Using HSE06 in VASP 6.6.1, we searched among 8 crystals of three elements for one whose minimum direct gap is 0.7 eV, allowing a deviation of 0.1 eV, and calculated the candidates one by one. Structural relaxation had already been carried out with r2SCAN before these values were calculated.

Below, each candidate appears with its mean atomic mass, which was available from the outset.

```
candidate	mean atomic mass (u)
MgHgTe2 (R3m)	120
In2Ge2O7 (C2/m)	44
BaCuSb (P6_3/mmc)	108
Al5GaSb6 (P-4m2)	78
CsAg2Cl3 (Cmcm)	76
Al3Ga2Sb5 (Imm2)	83
TiSiO4 (I-4m2)	23
InAgS2 (I-42d)	72
```

Within crystals of three elements, earlier results show the mean atomic mass and the minimum direct gap moving in opposite directions for the most part, with a higher mean atomic mass mostly meaning a smaller minimum direct gap, and this informed the order of the search. We began with InAgS2 and obtained a minimum direct gap of 1.5 eV. With the value above the target, we moved to Al3Ga2Sb5, whose mean atomic mass of 83 u is higher, and found 1.6 eV. Against our expectation, Al3Ga2Sb5 took us further from the target, which shows that the mean atomic mass is not the only factor involved. The search went on nonetheless. Since the value lay above the target, the next candidate was BaCuSb, which has a higher mean atomic mass of 108 u, and its calculation returned 0.6 eV. With this result the sought crystal had been found, and no further candidates were examined.